This section finds, by PET-MAD-S 1.6+D3(BJ) calculations in UPET, the biaxial strain in the (10-10) plane at which the density of La2Se2S (P-6m2) comes within 0.01 g/cm³ of 4.46 g/cm³. Calculations are available only at -2.4, -1.2, 0, +1.2 and +2.4 %.

The first run, at 0 %, gives 4.53 g/cm³.

The result is too high. The next setting, +1.2 %, was taken on the side indicated by the fact that stretching a crystal usually lowers its density. It gave 4.49 g/cm³.

By a linear estimate from the two latest runs, the target lies at about +2.1 %. The run is made at +2.4 %, the nearest possible setting, and gives 4.45 g/cm³.

This is within the tolerance of the target, and the search ends.

The table below gives every run in chronological order.

```
strain (%)  density (g/cm³)
0                      4.53
1.2                    4.49
2.4                    4.45
```